**Matching a desired volume per atom across crystals that contain barium**

Calculations with the unnamed code at the r2SCAN level were carried out candidate by candidate to find which of 12 crystals that contain barium has a volume per atom of 14.6 Å³ within 0.8 Å³. For every candidate, the mean atomic mass was available beforehand and is given below.

```
candidate,structure,mean atomic mass (u)
Ba6BiSbN2,P-6m2,118.3
Ba3C,P6_3/mcm,106.0
BaY2NiO5,Immm,50.4
Ba2GaIn3O8,P3,58.3
BaGe2,CdI2 type,94.2
Ba3SbN,P6_3/mmc,109.6
BaCaNb2O6,P4/mmm,45.9
BaNb2Al2Pb3O12,I4mm,59.5
Ba3In2Se3O3,Imm2,84.2
BaSrZn2S2O2,Amm2,56.5
BaZnO2,Cmcm,58.7
Ba2Al3GaO8,P3,39.5
```

For crystals that contain barium, earlier results indicate that the volume per atom is mostly larger where the mean atomic mass is higher. We use this to guide the choice.

A first calculation for Ba3C gives 48.7 Å³.

The value lies above the target, and the next candidate, Ba2Al3GaO8, has a lower mean atomic mass of 39.5 u. It yields 15.1 Å³.

Ba2Al3GaO8 reaches 15.1 Å³ and thus meets the target, after a total of two runs.